This search covers 9 crystals of space group I4mm. The goal is an effective electron mass of 0.42 mₑ, within 0.01 mₑ. Candidates are calculated one at a time with PBEsol in VASP.

Earlier calculations give the band gap of every candidate. These values are listed below.

```
candidate       band gap (eV)
Cs2InAgBrCl5             0.59
HfSnPb2O6                2.36
LaScPbO4                 2.04
SrLaGaO4                 3.26
Rb2SnBrCl5               2.06
LuMgAlO4                 1.55
Ba3SrZr2Sn2O12           2.43
Cs2Tl2BrCl5              0.64
K4Mg4Sb3As               1.20
```

Among crystals of space group I4mm, a larger band gap mostly goes with a larger effective electron mass. This is known from earlier results. It guides the choice of candidates. The first candidate is LuMgAlO4. Its effective electron mass comes out as 0.27 mₑ. The result is below the target. The next candidate should have a larger band gap. We take Ba3SrZr2Sn2O12, whose band gap is 2.43 eV. It gives 0.32 mₑ. Too low. We move to a larger band gap and choose SrLaGaO4 (3.26 eV). The result is 0.64 mₑ. The search ends here without a match. Based on the results so far and the rule that guided the search, the wanted crystal should have a band gap between 2.43 eV and 3.26 eV. None of the untried candidates has a band gap in that range. The closest result was that of Ba3SrZr2Sn2O12, with 0.32 mₑ. The search took three runs in total.